We look for the strain along [100] under uniaxial stress that brings the volume per atom of MgZn4Hg3S8 (Pm) to 21.908 Å³, to within 0.008 Å³, calculating with PBEsol in VASP. The settings available for the runs were 0, +0.75, +1.5 and +2.25 %, and no others.

The first run, at +1.5 %, gives 21.959 Å³. The value so far is too high. Since stretching a crystal usually gives it more volume, the next setting should lie on the side that corrects this, so we try +0.75 %, which gives 21.905 Å³. The result is within the tolerance, so the search is complete after two runs in total. From interpolation between the runs, exactly 21.908 Å³ corresponds to roughly +0.792 %.